The target was a bulk modulus of 61 GPa, with a tolerance of 1 GPa, and the candidates were 9 crystals that contain phosphorus. Each run used GFN1-xTB in tblite and covered a single candidate. Before the search, we gathered the volume per atom of each candidate from earlier calculations:

```
candidate,volume per atom (Å³)
In8AsP7 (R3),23.8
Al2Ga4As5P (Cm),23.0
BP (zinc blende),12.0
Al3Ga3As4P2 (P1),22.4
Al2Ga2InP5 (Cm),22.6
Al2Ga3InAs5P (Cm),23.2
Al8SbP7 (Cm),21.8
Al2Ga4As5P (P1),22.9
AlGa3SbAs2P (Pm),24.1
```

Earlier data on crystals that contain phosphorus showed a larger volume per atom mostly paired with a lower bulk modulus. The next candidate was chosen with this in mind.

The first candidate was Al2Ga4As5P (Cm), whose bulk modulus came out as 58 GPa.

The value lay below the target, so the search moved to a smaller volume per atom. For Al2Ga2InP5, with 22.6 Å³, the calculation gave 71 GPa.

The last value exceeded the target, so Al2Ga4As5P (P1), with its larger volume per atom of 22.9 Å³, was calculated next, giving 60 GPa.

This crystal fell within the tolerance, so the search was complete after three runs.